Searching crystals that contain aluminium for a target minimum direct gap

We look for a minimum direct gap of 1.2 eV, within 0.1 eV, among 15 crystals that contain aluminium. Each candidate is calculated in turn with PBE in the unnamed plane-wave code. From previous calculations, the volumes per atom of the candidates are:

```
candidate           structure  volume per atom (Å³)
AlBO3                    R-3c                   8.2
Al2AsP                     C2                  22.1
YAl2N3                   Cmcm                  11.0
Al2CO                   P-6m2                  10.7
Al5Sb2As2P                 Cm                  25.4
Al2Ga3InN6                 Cm                  12.0
Ti2AlNi2P                 R3m                  14.7
CsAlBrF2                 Imm2                  31.3
ScAlO3                   C2/c                   9.7
Al3GaIn4O12                R3                  10.8
Y2Al3BN6                   Cm                  12.4
Cs2AlCuCl6              Fm-3m                  25.8
ScAl2BiO6                 R32                  10.4
LuYAl2O6                P-3m1                  11.8
AlBiO3       cubic perovskite                  10.9
```

Earlier results for crystals that contain aluminium show that those with a larger volume per atom mostly have a smaller minimum direct gap. This guides the choice of the next candidate.

The first candidate is Cs2AlCuCl6, with a minimum direct gap of 0.6 eV. That is below the target, so the next candidate has a smaller volume per atom: Al2AsP, at 22.1 Å³. It gives 1.5 eV. A linear estimate through the last two points gives a volume per atom of about 23.3 Å³. The remaining crystal closest to that is Al5Sb2As2P, at 25.4 Å³. It comes out at 1.2 eV. So this crystal meets the target 1.2 eV, and no further candidates need to be checked.